Adjustment of biaxial strain in its plane to reach a chosen density of states near the Fermi level for ReW2MoO8 (single layer)

At which biaxial strain in its plane the density of states near the Fermi level of ReW2MoO8 (single layer) reaches 0.30 states/eV per atom, within 0.01 states/eV per atom, is determined below by a series of LDA calculations in VASP. Geometries were taken from a prior relaxation with PBEsol. The available runs are restricted to the settings -0.75, 0, +0.75 and +1.5 %.

Starting at 0 %, the calculation returns 0.34 states/eV per atom.

The value is too high, but one run alone does not indicate the direction of change, so a second run follows at +1.5 %, giving 0.25 states/eV per atom.

Drawing a straight line through the two most recent results gives about +0.67 % for the target. The run at +0.75 %, the nearest available setting, gives 0.30 states/eV per atom.

This meets the target within the tolerance, and the search is concluded.

The following table summarises every run in the order in which it was carried out.

| strain (%) | DOS within 0.2 eV of the Fermi level (states/eV per atom) |
|---|---|
| 0 | 0.34 |
| 1.5 | 0.25 |
| 0.75 | 0.30 |